Finding the pressure that gives TiNbGe4 (F222) a chosen density

This search looks for the pressure that gives TiNbGe4 (F222) a density of 8.40 g/cm³, to within 0.05 g/cm³. Each run is an r2SCAN calculation in VASP. The possible settings are 0, 5, 10 and 20 GPa. Values between them were not calculated.

A first calculation at 0 GPa yields 7.46 g/cm³. So far the value was too low. The search moved to 10 GPa because pressure raises the density. This run gave 7.96 g/cm³.

By a linear estimate, the target lies at about 18.8 GPa. The run is made at 20 GPa, the nearest possible setting. It yields 8.37 g/cm³. This is within the tolerance, and the search ended.

Each run described above is listed below. The rows follow the order of the runs.

\begin{tabular}{lr}
\hline
pressure (GPa) & density (g/cm³) \\
\hline
0 & 7.46 \\
10 & 7.96 \\
20 & 8.37 \\
\hline
\end{tabular}